This brief records a search among 9 crystals of space group P4/mmm for a density of 6.61 g/cm³ (tolerance 0.20 g/cm³). Each candidate is calculated in turn with VASP 6.6.1 at the PBE+D3 level. Known values of mean atomic mass for the candidates are listed in the following table.

```
candidate  mean atomic mass (u)
Ba2SnPbO6                  69.7
NaSb                       72.4
Sr6SnPbO2                  88.4
InAlN2                     42.5
NaBi                      116.0
NaPb                      115.1
InAu                      155.9
TlBi                      206.7
NaAs                       49.0
```

Earlier results for crystals of space group P4/mmm show that those with a higher mean atomic mass mostly also have a higher density. This relation guides the choice of the next candidate. The search starts with InAu, and the result is 12.46 g/cm³. The last value being too high, InAlN2 follows, with a lower mean atomic mass of 42.5 u. It returns 6.51 g/cm³. This candidate satisfies the target within the tolerance, which completes the search after two runs.